We search 10 crystals of four elements for a formation energy of −0.450 eV/atom, within 0.090 eV/atom. Each candidate is calculated in turn with r2SCAN+D3(BJ)-ATM in the unnamed code.

The volume per atom of each candidate is known from earlier calculations:

```
candidate	volume per atom (Å³)
TiSiN2O (P2_1)	13.90
TiNbSi3Ge (C222)	14.52
GaInCu2O4 (C2/m)	12.18
Zr2HfTiO8 (I-4)	10.95
GaSbTeSe2 (R3m)	26.08
YSc2In2N5 (R3m)	12.42
ZrSi2GeO8 (Pm)	9.33
Ti3ReSe3S5 (P3m1)	20.11
Al2InSbP2 (P3m1)	24.74
ZnIn2SnO6 (P-6m2)	12.60
```

Earlier results for crystals of four elements show that those with a larger volume per atom mostly have a higher formation energy. This guides the choice.

1. We start with YSc2In2N5, which gives −1.263 eV/atom.
2. Too low. Next is TiNbSi3Ge, whose volume per atom is larger at 14.52 Å³. The result is −0.511 eV/atom.

This is the crystal sought. The search ends after two runs.